Calculations with PBEsol, carried out in Quantum ESPRESSO 7.5, were used to determine the biaxial strain in the (010) plane at which the mean nearest-neighbour distance of GaInN2 (Cm) equals 1.9853 Å within 0.0020 Å. The search is restricted to the computed settings, namely -1.2, 0, +1.2 and +2.4 %.

The run at +1.2 %, the first of the series, gives 2.0076 Å. As stretching a crystal usually moves its atoms apart, and the value obtained so far was too high, the search continued with 0 %. The result was 1.9951 Å. A straight line through the last two runs reaches the target at about −0.9 %. The nearest available setting is −1.2 %, which gives 1.9844 Å. The search therefore ends, having required three runs in total.